# Finding the right elastic constant C33 among crystals of space group P6/mmm that contain zinc

We look for a crystal with an elastic constant C33 of 87.24 GPa, within 7.00 GPa, among 8 crystals of space group P6/mmm that contain zinc, calculating one candidate after another with PET-OMat-S in UPET 0.3.1. Previous calculations supply the volume per atom of all the candidates, gathered in the table below.

```
candidate     volume per atom (Å³)
LaZn3C2                      14.07
YZn3C2                       13.18
Li2Zn                        15.25
TbYZn4                       20.50
ZnCo                         14.52
La2Zn3Ni4Ge3                 16.73
CaZn2Pd3                     18.24
ScZn3C2                      12.50
```

Earlier results for crystals of space group P6/mmm that contain zinc show that those with a larger volume per atom mostly have a lower elastic constant C33, which helps to guide the choice. The first candidate is LaZn3C2, with an elastic constant C33 of 231.18 GPa. To bring the value down, the next choice has a larger volume per atom: CaZn2Pd3, at 18.24 Å³, giving 186.65 GPa. That is too high, so the next candidate should have a larger volume per atom: TbYZn4, with 20.50 Å³. It gives 87.61 GPa. This is the crystal being sought, so the search ends here.